## Going through crystals of space group P4/mmm that contain lead to match a volume per atom

We're looking through 15 crystals of space group P4/mmm that contain lead for a volume per atom of 29.33 Å³, with a tolerance of 1.00 Å³. The volume per atom of each candidate is calculated with SevenNet-l3i5 in SevenNet as we go.

Here is the mean atomic mass of each candidate, which is already known:

| candidate | mean atomic mass (u) |
|---|---|
| Ti2SnPb3O9 | 65 |
| CaHf2PbO6 | 70 |
| TaFePb2O6 | 75 |
| Sc2SnPbO6 | 51 |
| NaYPb2O6 | 62 |
| Pb2TeS | 144 |
| CsPbICl2 | 108 |
| CaFe2PbO6 | 45 |
| BaSn3Pb2O9 | 70 |
| CaTi2PbO6 | 44 |
| BaRu2PbO6 | 64 |
| CsPbIF2 | 101 |
| Ti2SnPbSe6 | 90 |
| CsPbIBr2 | 125 |
| SrTi2PbO6 | 49 |

So for crystals of space group P4/mmm that contain lead, earlier results say the mean atomic mass and the volume per atom mostly rise together. A higher mean atomic mass tends to mean a larger volume per atom, and we pick on that basis.

Our first calculation is for CsPbIBr2, which comes to 46.10 Å³. The result exceeds the target, and the search turns to a lower mean atomic mass. The choice is TaFePb2O6, at 75 u, which yields 13.23 Å³. If the change between the last two results were linear, the target would sit at a mean atomic mass of about 99 u. Among those left, CsPbIF2 is closest at 101 u. It gives 33.04 Å³. From a straight line through the last two results, we'd want a mean atomic mass around 96 u. That points to Ti2SnPbSe6 (90 u), with a result of 24.97 Å³. Between 90 u and 101 u: that's the mean atomic mass the wanted crystal should have, judging by the results and the rule we followed. Unfortunately, none of the untried candidates has a mean atomic mass in that interval, so there's nothing left to pick. Of the four runs we made, the one that got nearest was for CsPbIF2, at 33.04 Å³.